This section records a search for the biaxial strain in the (0001) plane that brings the volume per atom of RbNiCl3 (P6_3/mmc) to 24.27 Å³, with a tolerance of 0.05 Å³. All runs use r2SCAN in the unnamed code. Calculations are available only at the following settings: -2.25, -1.5, -0.75 and 0 %.

The first setting tried is 0 %, and the value there is 24.91 Å³. The next run uses −0.75 % and gives 24.59 Å³. This choice follows from the value so far being too high, since stretching a crystal usually gives it more volume. Drawing a straight line through the last two results gives about −1.50 % for the target. The run is made at −1.5 %, the nearest available setting, and yields 24.27 Å³. As this falls within the tolerance, the search is complete.